Calculations with r2SCAN+D3(BJ) in VASP were used to determine at which thickness of a film with (11-20) faces the electron affinity of MgHgSe2 (R3m) came to 4.33 eV, within 0.03 eV. Prior to these calculations, r2SCAN had been used to relax the crystal structures. The calculations were restricted to the settings 4.3, 6.4, 8.6 and 10.7 Å, and no other values were accessible.

A first run was made at 6.4 Å and gave 4.10 eV.
Too low a value had been obtained, and with only one run the direction was unclear. At 8.6 Å, the second run gave 4.33 eV.
Since this fell within the tolerance, the search stopped after two runs.